The objective is a volume per atom of 11.53 Å³ for FeCu (WC type), to within 0.02 Å³, by adjusting the biaxial strain in the (10-10) plane. Each run is an r2SCAN calculation in VASP. Calculations are available only at the following settings: -3, -2, -1 and 0 %.

The search begins at 0 %, which gives 11.77 Å³.

At this stage the result is too high. It is known that stretching a crystal usually gives it more volume. The search therefore moves to -1 %, where the value is 11.64 Å³.

A linear estimate from the last two runs places the target near -1.8 %. The run is therefore made at -2 %, the closest available setting, and gives 11.53 Å³.

The result agrees with the target of 11.53 Å³ within the tolerance, so no further runs are needed.

The table below lists each run described above, in the order performed.

```
strain (%)	volume per atom (Å³)
0	11.77
-1	11.64
-2	11.53
```